Here is the search for a maximum zone-centre phonon frequency without LO shift of 182 cm⁻¹, within 7 cm⁻¹, among 13 crystals of space group R3m that contain selenium. Each candidate was calculated in turn with PET-OMAD-S in UPET.

From calculations done before, the volume per atom of each candidate is as follows:

\begin{tabular}{lr}
\hline
candidate & volume per atom (Å³) \\
\hline
ZnHg6Te6Se & 32.9 \\
MgZnSe2 & 24.2 \\
Hg4Te3Se & 33.2 \\
HgSnTeSe & 26.4 \\
MgHgSe2 & 27.4 \\
Zn2Hg3Te3Se2 & 29.6 \\
SnPbTeSe & 29.7 \\
CdPb3Se3S & 26.1 \\
Hg5Te2Se3 & 31.1 \\
Zn2Hg2Te3Se & 29.8 \\
Sn4Se3S5 & 24.1 \\
MgCdSe2 & 27.2 \\
Mg2Zn2Te3Se & 28.8 \\
\hline
\end{tabular}

Earlier results for crystals of space group R3m that contain selenium show that those with a larger volume per atom mostly have a lower maximum zone-centre phonon frequency without LO shift, so I used that to guide the choice.

The first candidate was Mg2Zn2Te3Se, and its maximum zone-centre phonon frequency without LO shift came out as 300 cm⁻¹.

The value was above the target. Going to a larger volume per atom meant Hg4Te3Se, at 33.2 Å³, which gave 160 cm⁻¹.

The last two results, joined by a straight line, point to a volume per atom of about 32.5 Å³. Among those left, ZnHg6Te6Se is closest with 32.9 Å³. Its result was 180 cm⁻¹.

That puts it within the tolerance, so I stopped the search with this crystal.